Density of ZrHf2TiN4 (Cmmm) as a function of pressure

The aim is to find the pressure at which the density of ZrHf2TiN4 (Cmmm) reaches 10.28 g/cm³, within 0.02 g/cm³. This is determined by calculations with PET-MAD-S 1.6 in UPET. The set of admissible settings is restricted to 0, 2, 4 and 8 GPa.

An initial calculation at 0 GPa yields 10.18 g/cm³. At this stage the result is too low. It is known that pressure raises the density. The search therefore moves to 4 GPa, where the calculated value is 10.36 g/cm³.

From the last two points, a linear estimate puts the target at roughly 2.2 GPa. Using 2 GPa, the nearest available setting, the calculation gives 10.27 g/cm³. This is sufficiently close to 10.28 g/cm³, and the search concludes at this point.